For Zr2Hf3TiN6 (Cm), the strain along [100] under uniaxial stress is sought at which the mean nearest-neighbour distance equals 2.2264 Å to within 0.0003 Å. Each run uses MACE-MPA-0 in MACE. The available settings are limited to -1, -0.5, 0, +0.5 and +1 %.

We start at 0 %, which gives 2.2233 Å. So far the value is too low. The next setting, +1 %, is chosen on the side indicated by the fact that stretching a crystal usually moves its atoms apart, and it gives 2.2263 Å. This meets the target of 2.2264 Å within the tolerance, and no further runs are needed.